Which of 16 films with (110) faces that contain nitrogen has a work function of 2.818 eV, within 0.080 eV? Each candidate is calculated in turn. The calculations use PBEsol in VASP.

Earlier calculations give the mean nearest-neighbour distance of each candidate. The table lists them.

```
candidate         crystal structure                    film  mean nearest-neighbour distance (Å)
CrN(110)                  rock salt                   4.3 Å                               1.9812
TiN(110)                  rock salt                   5.9 Å                               2.0011
Al3Ga5B2N10(110)                  –  10 Å, B at the surface                               1.9071
HfTiN2(110)                  P4/mmm                   4.4 Å                               2.1025
HfTiCN(110)                  P4/mmm                   4.5 Å                               2.1198
HfN(110)                  rock salt                   4.8 Å                               2.1917
Ti2CN(110)                   P4/mmm                   6.4 Å                               2.0751
ScN(110)                  rock salt                  15.8 Å                               2.1541
TaMo2SbN2(110)                 P4mm                   8.7 Å                               2.1830
ZrN(110)                  rock salt                   9.7 Å                               2.2017
ZrAlMoN3(110)                  I4mm                   8.6 Å                               2.0351
ZrHfCN(110)                  P4/mmm                   4.6 Å                               2.2018
Ti2TaWN2(110)                  P4mm                   8.6 Å                               2.0554
Ti4CN3(110)                  P4/mmm                  10.6 Å                               2.0619
TiMoN(110)                   I4_1md                   5.9 Å                               1.9635
Nb2Cr2CN(110)                  P4mm                   6.4 Å                               2.0100
```

Among films with (110) faces that contain nitrogen, a larger mean nearest-neighbour distance mostly goes with a smaller work function. Earlier results show this. The choice of candidate follows from it. The first candidate is TiMoN(110). Its work function comes out at 3.599 eV. The result is above the target. So a crystal with a larger mean nearest-neighbour distance comes next: Ti4CN3(110), at 2.0619 Å. It yields 3.203 eV. Linear estimate: the target lies at a mean nearest-neighbour distance of about 2.1576 Å. Among those left, ScN(110) is closest, with 2.1541 Å. It gives 3.293 eV. The value for ScN(110) lies further off than before. Other things besides the mean nearest-neighbour distance matter. The search proceeds. As the result is above the target, ZrHfCN(110) was chosen next for its larger mean nearest-neighbour distance (2.2018 Å). This gives 2.641 eV. A straight line through the last two results puts the target at a mean nearest-neighbour distance of about 2.1889 Å. Of the remaining candidates, HfN(110) comes nearest, at 2.1917 Å. It gives 3.720 eV. This lies above the target. The search moves to a larger mean nearest-neighbour distance. The candidate is ZrN(110) (2.2017 Å), and it gives 2.773 eV. It matches the target of 2.818 eV. The search stops after six runs.